Calculations with PBEsol in the unnamed plane-wave code, carried out for one candidate at a time, are used to find which of 11 films that contain tellurium has a work function of 4.864 eV within 0.020 eV.

Values of mean nearest-neighbour distance for the candidates, obtained in earlier calculations, are collected in the table below.

| candidate | crystal structure | film | mean nearest-neighbour distance (Å) |
|---|---|---|---|
| Pt2TeSe2S(010) | Cm | 5.7 Å | 2.40 |
| Pt2TeSe(10-10) | – | 7 Å, Se at the surface | 2.70 |
| PdTe2(111) | Pa-3 | 7.6 Å | 2.64 |
| Ag4TeSe5(110) | I4/m | 6.2 Å | 2.64 |
| Cu3SbTe4(100) | I-42m | 6.0 Å | 2.57 |
| GeSb2Te4(10-11) | R-3m | 3.8 Å | 2.88 |
| PtSnTe4(110) | Imma | 8.5 Å | 2.69 |
| Cu2SiTe3(100) | Imm2 | 6.3 Å | 2.49 |
| TlBiTe2(11-20) | R-3m | 6.7 Å | 3.13 |
| Pt2TeS(10-10) | – | 7 Å, S at the surface | 2.64 |
| Te11Se(001) | C2 | 17.7 Å | 2.87 |

Earlier results for films that contain tellurium show that those with a larger mean nearest-neighbour distance mostly have a smaller work function. This trend guides the choice of candidates. The search begins with Cu3SbTe4(100), whose work function comes out as 4.938 eV. The value lies above the target. The search therefore moves to PdTe2(111), with a larger mean nearest-neighbour distance of 2.64 Å, and obtains 4.857 eV. With its result inside the tolerance, this crystal is the one sought, and no further candidates are examined.